Locating the biaxial strain in its plane that sets the mean nearest-neighbour distance of W2MoTe2Se3S (single layer)

The question was at which biaxial strain in its plane the mean nearest-neighbour distance of W2MoTe2Se3S (single layer) comes to 2.5367 Å, within 0.0010 Å. We answered it with PBE calculations in GPAW 26.7.0. The calculations are limited to -1.5, -0.75, 0, +0.75 and +1.5 %.

The starting point was 0 %, which gave 2.5417 Å.

So far the result is too high. It is known that stretching a crystal usually moves its atoms apart. The search therefore moves to −0.75 %. There the value is 2.5370 Å. This meets the tolerance. In total, the search required two runs.